The question here is which biaxial strain in its plane sets the minimum direct gap of GeBi2Te4 (single layer) to 0.673 eV, within 0.010 eV, and we answer it with r2SCAN calculations in VASP. For the structures, we rely on a prior relaxation with PBE. Only the settings 0, +1, +2 and +3 % are open to calculation.

At 0 %, the first run yields 0.742 eV. A first result above the target at the outermost setting leaves only one direction open. The search therefore turns to +1 % and finds 0.666 eV.

The value falls within the tolerance, and the search concludes here. Between the runs, the value of exactly 0.673 eV corresponds to about +0.91 %.